For YP (zinc blende), I searched for the pressure that gives a density of 4.35 g/cm³ within 0.06 g/cm³, using r2SCAN in the unnamed plane-wave code. Only -2, -1, 0, 0.9, 4.5, 9, 15, 22.5 and 30 GPa can be run, and nothing in between.

Starting at 0 GPa gives 3.20 g/cm³. Current result: too low. Pressure raises the density, so the correction points one way, and 15 GPa is the next run. It gives 3.84 g/cm³.

Fitting a line through the last two results puts the target near 26.95 GPa. I ran the nearest setting, 30 GPa: 4.32 g/cm³. That is within the tolerance of the target, so the search stops here after three runs.

All runs described above, in the order they were made:

```
pressure (GPa)	density (g/cm³)
0	3.20
15	3.84
30	4.32
```